For MgZnO2 (Pmmm) I wanted the share of Mg replaced by Cd at which the volume per atom reaches 9.903 Å³, within 0.100 Å³. I searched for it with MACE-MPA-0 calculations in MACE. The available settings are 0, 33.3, 66.7 and 100 %. No runs are possible between or beyond these values.

I started at 66.7 %, which gave 11.371 Å³. The value is too high, and one run alone does not show the direction. A second run at 0 % gave 9.935 Å³. Since this lies within the tolerance, no further runs were needed. The search took two runs in total.